### Finding the crystal among crystals of space group Amm2 that contain germanium with the wanted formation energy

The task is to pick out, from 16 crystals of space group Amm2 that contain germanium, one with a formation energy of −0.520 eV/atom within 0.080 eV/atom. The candidates are calculated singly with PBEsol in GPAW.

The table below collects the volume per atom of each candidate, taken from earlier calculations.

| candidate | volume per atom (Å³) |
|---|---|
| GeSnO3 | 13.243 |
| HfGeO3 | 13.806 |
| Ba2SiGe | 31.111 |
| WMoSi2Ge2 | 14.120 |
| ZrHfCo4Si3Ge | 13.396 |
| W2Si3Ge | 13.791 |
| Si14GeSn | 21.020 |
| GeSiO3 | 11.530 |
| Mo2SiGe3 | 14.454 |
| GeSnSbCl | 24.369 |
| VWSi2Ge2 | 13.856 |
| VWSi3Ge | 13.450 |
| NiPd5Ge3 | 14.263 |
| NbWSi3Ge | 14.278 |
| Hf2Si2Ge3C | 19.524 |
| TaWSi3Ge | 14.279 |

We lean on earlier results for crystals of space group Amm2 that contain germanium, in which a larger volume per atom mostly goes together with a higher formation energy.

Our first calculation, for GeSiO3, gives −1.907 eV/atom. The value is too low, so we went for Hf2Si2Ge3C, which has a larger volume per atom of 19.524 Å³. It gives 0.212 eV/atom. Going by a linear estimate from the last two results, the target lies at a volume per atom of about 16.763 Å³. The best match left is Mo2SiGe3 at 14.454 Å³, giving −0.325 eV/atom. A straight line through the last two results puts the target at a volume per atom of about 12.613 Å³. Of the candidates left, GeSnO3 comes closest, with 13.243 Å³, and it gives −1.320 eV/atom. The straight line through the last two results reaches the target at a volume per atom of about 14.217 Å³, so NiPd5Ge3, with 14.263 Å³, is next. It comes out at −0.542 eV/atom. That matches the target of −0.520 eV/atom, so this crystal is our answer and the search is done.